### Reaching a target mean nearest-neighbour distance in In2Ni3Au (P6/mmm) through the biaxial strain in the (0001) plane

To find the biaxial strain in the (0001) plane at which In2Ni3Au (P6/mmm) has a mean nearest-neighbour distance of 2.543 Å (within 0.002 Å), I ran PBEsol calculations in GPAW 26.7.0. Runs are restricted to the following settings: -2.4, -1.6, -0.8 and 0 %.

The first run is at -1.6 % and gives 2.554 Å. So far the value is too high. The next setting follows from the fact that stretching a crystal usually moves its atoms apart, which points to -2.4 %. Its result is 2.542 Å. That meets the target within the tolerance, and the search ends there. An interpolation between the runs puts the exact value of 2.543 Å at roughly -2.333 %.